**Tuning the electron affinity of SiGe (zinc blende) by thickness of a hydrogen-capped film with (110) faces**

At what thickness of a hydrogen-capped film with (110) faces would the electron affinity of SiGe (zinc blende) reach 3.502 eV, within 0.020 eV? Calculations with PBEsol in GPAW were used to find out. Only a fixed set of settings was available for the simulations: 5.9, 7.9, 9.8 and 11.8 Å.

Starting at 7.9 Å, the calculation returned 3.412 eV. The first value was too low. Without knowing which way to move, we ran a second calculation at 9.8 Å, which gave 3.509 eV. That settled it. The result lay within the tolerance, and two runs had been enough.